The question is which of 9 crystals that contain tungsten reaches a maximum zone-centre phonon frequency without LO shift of 274 cm⁻¹, with a tolerance of 30 cm⁻¹. PET-MAD-S 1.6 calculations in UPET test one candidate at a time.

Each candidate's volume per atom is known from earlier calculations and appears in the following table.

```
candidate          volume per atom (Å³)
Nb2W2CN (P4mm)                   12.767
W4BTe (I-4m2)                    16.916
Na2TiWO6 (P4/mmm)                11.509
Hf2W (Cmmm)                      19.681
NbGa6W2 (C222)                   15.466
ReWMo2O12 (Imm2)                 13.867
CrW3O12 (Pmm2)                   13.559
HfWO4 (P4/mmm)                   10.305
W4C3 (Cmmm)                      11.117
```

Earlier results for crystals that contain tungsten link volume per atom and maximum zone-centre phonon frequency without LO shift: where the volume per atom is larger, the maximum zone-centre phonon frequency without LO shift is mostly lower. This rule guides the search. Calculated first, Na2TiWO6 gives a maximum zone-centre phonon frequency without LO shift of 837 cm⁻¹. Since the value is too high, W4BTe follows, with its larger volume per atom of 16.916 Å³. The result is 261 cm⁻¹. W4BTe gives 261 cm⁻¹, close enough to 274 cm⁻¹, after two runs in all.